We look for the biaxial strain in the (001) plane that brings the strain normal to the plane of Hf3Ta2NbC6 (C2/m) to -0.576 %, with a tolerance of 0.100 %. Each run uses PBE in VASP 6.6.1. For this task, you pick your runs from -2, -1, +1 and +2 % and from nothing else.

You start at -1 % and obtain 0.630 %.

The current value is too high. From physics we know that a crystal that is stretched in a plane usually gets thinner across it, so +1 % is the sensible next choice. It yields -0.611 %.

This lies within the tolerance, so the search stops.

Between the runs, the value would hit exactly -0.576 % near +0.94 %.